Using UPET at the PET-MAD-S 1.6 level, we calculate the minimum optical phonon frequency of 13 crystals of space group I4/mmm that contain silicon one at a time until a value of 109 cm⁻¹, within 8 cm⁻¹, is found.

The candidates are listed below together with their volume per atom, as obtained in earlier calculations.

| candidate | volume per atom (Å³) |
|---|---|
| LaCo2Si2 | 16.0 |
| YPd2Si2 | 16.9 |
| LaCu2Si2 | 16.9 |
| NbSi2 | 14.6 |
| TaSi2 | 14.3 |
| ZrSi3 | 15.4 |
| Ti4AlSi3 | 14.7 |
| SrAg2Si2 | 20.2 |
| LaPd2Si2 | 18.2 |
| MoSi2 | 13.3 |
| VSi2 | 12.4 |
| YRh2Si2 | 16.2 |
| LaYSi | 27.8 |

The choice of candidates is guided by the observation, from earlier results for crystals of space group I4/mmm that contain silicon, that a larger volume per atom tends to coincide with a lower minimum optical phonon frequency. The initial calculation, for YRh2Si2, returns a minimum optical phonon frequency of 143 cm⁻¹. Since the result lies above the target, the next candidate should have a larger volume per atom. The choice is LaPd2Si2 (18.2 Å³), giving 102 cm⁻¹. The target is reproduced within the tolerance, and this crystal is accordingly selected.